In this exercise we ask at which biaxial strain in the (001) plane the minimum direct gap of Ga3AlN4 (Pm) reaches 2.219 eV, within 0.009 eV. We answer it with PBE calculations in VASP 6.6.1. Only the settings -3, -2, -1 and 0 % are open to us, so we work with these.

The first run, at −2 %, gives 2.351 eV. Since the result is too high and one point says nothing about the trend, we also try 0 %. This gives 2.217 eV. This is within the tolerance, so the search ends here.